**Crystals of four elements: selection by effective electron mass**

Search among 13 crystals of four elements for an effective electron mass of 0.245 mₑ (tolerance 0.060 mₑ). Each candidate run separately, PBE in GPAW 26.7.0. Relaxation was done separately, with PBEsol.

Earlier calculations give the following band gap for the candidates.

```
candidate           band gap (eV)
LiCrPBr (P3m1)                0.5
ScAlGa2Se6 (R3)               0.8
Al3Ga2Sb2As3 (Cm)             0.9
Al3InSb2As2 (Pmm2)            0.4
BaCaZr2O6 (Amm2)              3.4
GaInCu2O4 (P2/m)              0.5
Y2TaNbO8 (P1)                 2.8
ZrHfSi2O8 (I-4)               4.4
Y3Sc2GaN6 (Cm)                0.4
Mg3Zn3Se5S (P3m1)             1.8
MgZn2Cd3O6 (Cm)               0.5
LaYAl2O6 (R32)                4.6
GaInBi2O6 (P-6m2)             1.3
```

Earlier results for crystals of four elements show that a larger band gap mostly goes with a larger effective electron mass. This guides the choice of candidates here.

Start with BaCaZr2O6: 0.754 mₑ.

Too high, so the search moves to a smaller band gap. Y2TaNbO8, with 2.8 eV, gives 1.486 mₑ.

Against the heuristic: Y2TaNbO8 is further from the target. Band gap is not all that counts. Continuing. To lower the result, a candidate with a smaller band gap is needed, and GaInBi2O6 (1.3 eV) is calculated next, giving 0.393 mₑ.

A line through the last two points gives band gap near 1.1 eV. Al3Ga2Sb2As3, at 0.9 eV, is nearest. Result 0.248 mₑ.

This is the crystal sought. Search closed.